Out of 13 crystals that contain tin, one with a band gap of 2.42 eV is sought, within 0.10 eV. Each candidate is calculated in turn with WC in SIESTA. The structures were relaxed with a different method, r2SCAN, before these calculations. The known mean atomic masses of the candidates are listed below.

| candidate | mean atomic mass (u) |
|---|---|
| TaSn2BiO6 (Amm2) | 72.3 |
| MgZnSn2As4 (I-4) | 78.3 |
| La2Sn2O7 (Fd-3m) | 57.0 |
| Zr3SnO8 (C2/m) | 43.4 |
| InCu4Sn2Sb (I4/mmm) | 91.0 |
| HfSiSn2O8 (Cmmm) | 47.7 |
| SiGeSnO6 (P1) | 35.0 |
| BaSn2PbO6 (P4/mmm) | 67.8 |
| TiSn3Te8 (R-3m) | 118.7 |
| Ag2AuSn (P3m1) | 132.9 |
| Si11Sn (C222) | 35.6 |
| TiSn3Se8 (R-3m) | 86.3 |
| ZnCu3SiSn3P8 (C2) | 55.5 |

For crystals that contain tin, earlier results show that the band gap is mostly smaller where the mean atomic mass is higher. This helps in choosing which candidate to try.

1. The first candidate is TiSn3Se8. Its band gap comes out as 0.00 eV.
2. Since the value is too low, SiGeSnO6 is chosen next for its lower mean atomic mass, 35.0 u. It gives 2.98 eV.
3. A straight line through the last two results puts the target at a mean atomic mass of about 44.6 u. Of the remaining candidates, Zr3SnO8 comes nearest, with 43.4 u, and gives 2.35 eV.

This is the crystal the search was aiming for.